Searching crystals that contain aluminium for a target formation energy

The task is to find, among 11 crystals that contain aluminium, one with a formation energy of −0.513 eV/atom within 0.030 eV/atom. Candidates are calculated one after another using AM05 in SIESTA.

For each candidate the mean nearest-neighbour distance is known from earlier work, and the values are shown below.

```
candidate              mean nearest-neighbour distance (Å)
LiAlSi (half-Heusler)                               2.5635
Al5Ga3Sb4As4 (Pm)                                   2.5391
AlSb (zinc blende)                                  2.6818
AlIn2SbN2 (Imm2)                                    2.1745
AlGaIn2As4 (P-42m)                                  2.5307
Al3Sb2As (I-4m2)                                    2.5910
Al6Ni3Rh2Ru (Pmm2)                                  2.5168
AlB3P4 (P-43m)                                      2.0602
LaAlO3 (R-3c)                                       2.0232
Al2Ga5InSb2P6 (Pm)                                  2.4260
AlGa3In2N6 (Cm)                                     1.9594
```

To guide the choice, we rely on earlier results for crystals that contain aluminium: where the mean nearest-neighbour distance is larger, the formation energy is mostly higher as well.

Our first candidate, Al2Ga5InSb2P6, gives −0.259 eV/atom.

The result is above the target, so we move to a crystal with a smaller mean nearest-neighbour distance. We choose AlB3P4 (2.0602 Å), which gives −0.225 eV/atom.

The result for AlB3P4 moved away from the target, against the rule of thumb, so the mean nearest-neighbour distance is not all that matters. The search continues. Since the value is too high, we try AlGa3In2N6, whose mean nearest-neighbour distance is smaller at 1.9594 Å. The result is −0.508 eV/atom.

The target of −0.513 eV/atom is met within the tolerance, so this is the crystal we wanted.